We look for the biaxial strain in the (001) plane that brings the strain normal to the plane of Sr2HfTiO6 (Amm2) to -1.157 % (tolerance 0.100 %), using PBEsol in VASP. Runs are possible only at -2, -1, +1 and +2 %.

The first try uses +2 % and yields -1.471 %.

The current result is too low. It is known that a crystal that is stretched in a plane usually gets thinner across it. This points to -1 %, which gives 0.808 %.

The target lies between the results at -1 % and +2 %, so the next run uses +1 %, between the two. It gives -0.758 %.

The search ends without a match. The target of -1.157 % lies between the results for +1 % and +2 %, two neighbouring settings, yet both miss by more than the tolerance. +2 % comes closest and gives -1.471 %. Linear interpolation puts the target at about +1.6 %.